For Sr2TiSnO6 (Fm-3m), the pressure is sought that gives a lattice parameter a of 7.97 Å to within 0.01 Å. Each setting is evaluated with PBEsol in VASP 6.6.1. Runs can be carried out at 0, 5, 10 and 15 GPa, and at no other settings.

The first run, at 10 GPa, gives 7.82 Å. Given that pressure usually shortens the lattice parameters, and that the present value is too low, the setting 5 GPa follows. Its result is 7.89 Å. From a straight line through the latest two points, the target is expected at about -0.7 GPa. The next run therefore uses 0 GPa, the closest available setting, and yields 7.96 Å. Since the target of 7.97 Å is met within the tolerance, the search stops here.